Using VASP 6.6.1 with PBEsol, I looked for the pressure at which the lattice parameter c of Ba3ZrTi2O9 (Pmm2) came to 4.088 Å, allowing a deviation of 0.004 Å. I was limited to runs at 0, 1.5, 3 and 6 GPa, so no intermediate settings were tried.

At 1.5 GPa, the first result was 4.106 Å. The result so far was too high, and pressure usually shortens the lattice parameters. That pointed to 6 GPa as the next setting, which gave 4.052 Å.

The last two runs, joined by a straight line, pointed to about 3.0 GPa. The closest setting I could use was 3 GPa, and it gave 4.087 Å. That met the target: at 3 GPa the value was 4.087 Å, against 4.088 Å, after three runs in total.